The task is to find the pressure at which PbTe (rock salt) has a shortest interatomic distance of 2.739 Å, within 0.030 Å, using PBE calculations in the unnamed code. Runs are possible at -2, -1, 0, 3, 7, 15, 50 and 75 GPa, and at no other settings.

At 0 GPa, the starting point, the result is 3.285 Å.

The result so far is too high, and physics points the way: pressure usually brings the atoms closer together. Moving accordingly to 15 GPa gives 3.041 Å.

By a linear estimate from the last two runs, the target lies near 33.6 GPa. The run at 50 GPa, the nearest setting available, gives 2.815 Å.

Closer, but not close enough. Pushing on to 75 GPa gives 2.726 Å.

That meets the target within the tolerance, so no further runs are needed.

Strictly, interpolation between the runs suggests 2.739 Å is hit at about 71.35 GPa.